This search targets a band gap of 4.612 eV, within 0.010 eV, for C (P6_3/mmc). The variable is the biaxial strain in the (0001) plane, and G0W0@PBE calculations in VASP supply each value. We take the geometries from an earlier relaxation with PBE. We restrict the runs to -0.8, 0, +0.8 and +1.6 %, and no intermediate settings are computed.

Starting at 0 %, we find 4.539 eV. The value lies below the target. One run alone does not reveal the direction, so we try -0.8 % next and obtain 4.461 eV.

From the last two runs, a linear estimate gives about +0.75 %. The nearest setting we can use is +0.8 %, which yields 4.608 eV. This meets the target of 4.612 eV within the tolerance, so no further runs are needed.